At which pressure does the band gap of Al7As2P3N2 (Cm) reach 0.68 eV, within 0.01 eV? Calculations with WC in Quantum ESPRESSO answer this. The geometries come from an earlier relaxation with PBEsol. Results can be obtained at 0, 1.5, 3 and 6 GPa only.

At 0 GPa, the first calculation gives 0.82 eV.

The first run used a setting at one end of the range. Its value was too high. Only settings on one side remain. The next run uses 3 GPa. It gives 0.74 eV.

A linear estimate from the last two runs puts the target at about 5.2 GPa. The closest setting on offer is 6 GPa. It gives 0.68 eV.

This is within the tolerance. The search ends.